### Search over biaxial strain in the (010) plane for a given mean nearest-neighbour distance of Ni3Sn2Bi2 (Cm)

For Ni3Sn2Bi2 (Cm), the biaxial strain in the (010) plane is sought at which the mean nearest-neighbour distance equals 2.5886 Å within 0.0010 Å. The search uses LDA as implemented in CP2K 2026.2. Runs may be carried out at -3, -2, -1 and 0 %, and at no other settings.

Run one is made at −3 % and gives 2.5668 Å. It is known that stretching a crystal usually moves its atoms apart. With the present value too low, the search therefore moves to −2 %, which returns 2.5802 Å. The last two points, joined by a straight line, meet the target at around −1.4 %. Taking the nearest available setting, −1 %, the result is 2.5888 Å. The result is within tolerance, which concludes the search.